The task: find the strain along [0001] under uniaxial stress at which La2LuY3O9 (P3m1) has a band gap of 4.479 eV, to within 0.006 eV. Each run is an r2SCAN calculation in GPAW. Only the settings -3.6, -2.4, -1.2 and 0 % are available for runs.

Start with -3.6 %: the result is 4.436 eV. The first result, taken at an end of the range, was too low. That leaves settings on one side only, so we go on with -2.4 %, which yields 4.478 eV. That is close enough to 4.479 eV, so we stop.